## Adjusting the in-plane stress of GaInBi2 (R3m) by varying the biaxial strain in the (0001) plane

A search was made for the biaxial strain in the (0001) plane at which the in-plane stress of GaInBi2 (R3m) equals 1.175 GPa to within 0.100 GPa, using PET-MAD-S 1.6 as implemented in UPET. Calculations are available only at -1.6, -0.8, +0.8 and +1.6 %, so the search is confined to these settings.

A first run at -1.6 % produces -1.325 GPa.

It is known that more stretching needs more tensile stress. As the result so far was too low, the search continued with -0.8 %, yielding -0.656 GPa.

Drawing a straight line through the last two points suggests a setting of about +1.39 %. The calculation at +1.6 %, the nearest possible value, gives 1.191 GPa.

This lies within the tolerance, and the search ended there.

A summary of every run described above, listed in chronological order, is provided in the table below.

```
strain (%)  in-plane stress (GPa)
-1.6                       -1.325
-0.8                       -0.656
1.6                         1.191
```